Calculations with SevenNet-l3i5, performed in SevenNet, are used to find the biaxial strain in the (100) plane that brings the mean nearest-neighbour distance of HfWMo2N4 (P2/m) to 2.2116 Å within 0.0007 Å. The set of settings for which runs are possible is limited to 0, +0.5, +1 and +1.5 %.

The initial run is performed at +1 % and gives 2.2075 Å. It is known that stretching a crystal usually moves its atoms apart. With the value so far too low, +1.5 % was therefore calculated next, giving 2.2112 Å. This is within the tolerance of the target, 2.2116 Å, and the search was ended after two runs.